## Cu2SeS (P3m1): solving for the biaxial strain in the (100) plane at a given density

Find the biaxial strain in the (100) plane for which the density of Cu2SeS (P3m1) is 5.77 g/cm³, to within 0.01 g/cm³. The density comes from PBEsol calculations in VASP 6.6.1. The available settings are -3, -2, -1 and 0 %. There are no runs at any other setting.

Starting point: 0 %, which gives 5.65 g/cm³.
We know that stretching a crystal usually lowers its density. With the current value too low, that points to -2 %, and the run there gives 5.73 g/cm³.
A linear estimate from the last two runs gives about -3.0 %. The closest available setting is -3 %, and it gives 5.77 g/cm³.
That meets the target of 5.77 g/cm³ within the tolerance, which ends the search.